Screening of crystals with the antifluorite structure for a chosen elastic constant C44

One at a time, 10 crystals with the antifluorite structure are calculated with PBE in Quantum ESPRESSO until one gives an elastic constant C44 of 45.60 GPa within 2.00 GPa. As a starting point, the table below gives the mean nearest-neighbour distance of each candidate from earlier calculations.

| candidate | mean nearest-neighbour distance (Å) |
|---|---|
| Li2Te | 2.82 |
| Mg2Si | 2.75 |
| Cs2S | 3.55 |
| In2Au | 2.89 |
| Ca2Si | 3.10 |
| Al2Pt | 2.57 |
| Ga2Au | 2.68 |
| In2Cd | 3.03 |
| Sr2Si | 3.31 |
| Al2Au | 2.62 |

Within crystals with the antifluorite structure, previous results link a larger mean nearest-neighbour distance mostly to a lower elastic constant C44. The next candidate is chosen with this in mind. The first candidate, Cs2S, gives an elastic constant C44 of 4.15 GPa. A smaller mean nearest-neighbour distance is needed, and Mg2Si (2.75 Å) is calculated next, returning 44.95 GPa. Since this agrees with the target of 45.60 GPa, the search ends with this crystal.